Using the biaxial strain in the (111) plane to bring the static permittivity of K2NaAlF6 (Fm-3m) to a wanted value

The task in this exercise is to find the biaxial strain in the (111) plane that brings the static permittivity of K2NaAlF6 (Fm-3m) to 7.6, to within 0.1, using PBE as implemented in VASP. Calculations are available only at the following settings: -0.75, 0, +0.75 and +1.5 %.

At 0 %, the first result is 7.3.

Because the result is too low and one run gives no direction, we add a run at +0.75 %, which yields 7.6. We have reached the target of 7.6 within the tolerance, so we stop.